Aim: find which of 10 films with (11-20) faces has an electron affinity of 4.39 eV, within 0.08 eV. The electron affinity is calculated with PBE in VASP 6.6.1, one candidate at a time. Known values of band gap from earlier calculations are given in the table for each candidate.

```
candidate        crystal structure             film  band gap (eV)
CuAgBr2(11-20)                 R3m            6.3 Å            1.7
SiGe2Sn(11-20)                 R3m  8.4 Å, H-capped            0.9
ScAlN2(11-20)                  R3m           11.5 Å            1.9
GaInBiAs(11-20)                R3m            8.9 Å            0.5
Cs3HBr2(11-20)               P-6m2            7.3 Å            2.2
In4SbAs3(11-20)               P3m1            4.4 Å            1.7
InAlN2(11-20)                  R3m           10.0 Å            0.8
B2PN(11-20)                    R3m            5.8 Å            1.2
AlGaPN(11-20)                  R3m            8.7 Å            0.3
SrZn2As2(11-20)              P-3m1            6.4 Å            0.5
```

Earlier results for films with (11-20) faces show a trend. Those with a larger band gap mostly have a smaller electron affinity. This guides the choice of candidates.

The search starts with ScAlN2(11-20). Result: 2.23 eV. Below the target. Next candidate: GaInBiAs(11-20), with a smaller band gap of 0.5 eV. Result: 3.94 eV. Too low. So the next candidate has a smaller band gap. This is AlGaPN(11-20), at 0.3 eV. Result: 4.37 eV. It matches 4.39 eV within the tolerance. The search ends with this crystal.